### Locating the biaxial strain in the (001) plane at which Si7SnC8 (Cm) attains a prescribed volume per atom

We ask what biaxial strain in the (001) plane brings the volume per atom of Si7SnC8 (Cm) to 10.774 Å³, allowing a deviation of 0.020 Å³. The answer is sought through calculations with MACE-MPA-0+D3(BJ) in MACE. Runs are possible at no settings other than -1, -0.5, 0, +0.5 and +1 %, so the question can be answered only to within the spacing of this set.

The first run, at 0 %, gives 10.955 Å³. It is known that stretching a crystal usually gives it more volume. With the current value too high, this fixes the side on which the search must continue, and the run with −0.5 % returned 10.867 Å³. Drawing a straight line through the last two points, one expects the target near −1.03 %. The run at −1 %, the nearest setting to this, yields 10.780 Å³. This meets the target 10.774 Å³ within the tolerance, which concludes the search after three runs.